In this example we search 11 crystals of four elements for one with an effective electron mass of 1.12 mₑ, within 0.02 mₑ. Each candidate's effective electron mass is calculated in turn with PBEsol in SIESTA 5.4.2.

Earlier calculations give the minimum direct gap for every candidate, as shown here.

| candidate | structure | minimum direct gap (eV) |
|---|---|---|
| CsNaH2O2 | Pm | 2.610 |
| Ba2CaWO6 | Fm-3m | 2.768 |
| LuTa2AlSe8 | Cm | 0.435 |
| KScSn2O6 | P4/mmm | 2.158 |
| SiGeSnO6 | P2 | 2.620 |
| Mg2ZnSnO4 | I4mm | 2.169 |
| ZrSi2Ge3N8 | C2 | 1.707 |
| ScAl2InN4 | P3m1 | 1.772 |
| AlGa3InN5 | R3m | 0.791 |
| BaMg2Hg3O6 | C2/m | 2.111 |
| NaLiNb2O6 | R3 | 3.061 |

Earlier results for crystals of four elements show that those with a larger minimum direct gap mostly have a larger effective electron mass. We use this to guide our choice.

Our first calculation is for LuTa2AlSe8, and it gives 0.48 mₑ. That is too low, so we pick a crystal with a larger minimum direct gap: Mg2ZnSnO4, whose minimum direct gap is 2.169 eV. It gives 0.29 mₑ. Against the rule of thumb, Mg2ZnSnO4 takes us further from the target. This shows that minimum direct gap is not the only thing that matters, but we continue. We are below the target, so we go to NaLiNb2O6, whose minimum direct gap is larger at 3.061 eV. This gives 1.13 mₑ. That falls within the tolerance, so the search among the crystals is complete.